Finding the biaxial strain in the (001) plane that gives AuTe2I (Pmma) a chosen mean nearest-neighbour distance

At which biaxial strain in the (001) plane does the mean nearest-neighbour distance of AuTe2I (Pmma) reach 2.876 Å, within 0.003 Å? This section answers the question with r2SCAN calculations in VASP. The runs can only be made at the following settings: -2.4, -1.2, 0, +1.2 and +2.4 %.

The first run, at +1.2 %, gives 2.907 Å. We know that stretching a crystal usually moves its atoms apart. With the current value too high, this points to −1.2 % as the next setting, which gives 2.877 Å. That meets the target: at −1.2 %, the value is 2.877 Å.